**Searching among crystals of space group I4_1/a for a given density**

One at a time, candidates from 10 crystals of space group I4_1/a are calculated with PBEsol in GPAW 26.7.0, until one shows a density of 9.2 g/cm³ within 0.3 g/cm³.

Already available for all candidates is the mean atomic mass, listed here:

```
candidate  mean atomic mass (u)
ZnCu2O4                   36.64
CaZnF4                    30.24
In4Ag                    113.43
ZnAg2O4                   49.30
ZnAu2O4                   74.76
SrWO4                     55.91
LiAlH4                     6.33
KClO4                     23.09
CaSeO4                    30.51
BaAu2O4                   85.04
```

The choice is guided by a trend seen in earlier results for crystals of space group I4_1/a: those with a higher mean atomic mass mostly show a higher density.

The search starts with SrWO4, whose density comes out as 6.4 g/cm³. Since the value is too low, the search turns to a higher mean atomic mass, choosing BaAu2O4 (85.04 u). It gives 9.2 g/cm³. That matches the target of 9.2 g/cm³, and the search stops with this crystal.